The aim was to find the pressure for which LiGe2BiO6 (P4/mmm) has a lattice parameter a of 3.735 Å, to a tolerance of 0.004 Å. Calculations were carried out with PET-OMat-S in UPET 0.3.1. Runs are available at 0, 3, 6, 9 and 12 GPa and at no other settings.

The search started at 0 GPa, where the value obtained was 3.769 Å. The value obtained so far was too high. Since pressure usually shortens the lattice parameters, the next run used 6 GPa, which gave 3.727 Å. As the target lies between the values at 0 GPa and 6 GPa, a calculation at 3 GPa followed. This gave 3.747 Å. No setting met the tolerance. The target of 3.735 Å lies between the results for 3 GPa and 6 GPa, which are neighbouring settings, but neither result is close enough. The nearer of the two is 6 GPa, with 3.727 Å, and linear interpolation between them places the target at about 4.8 GPa.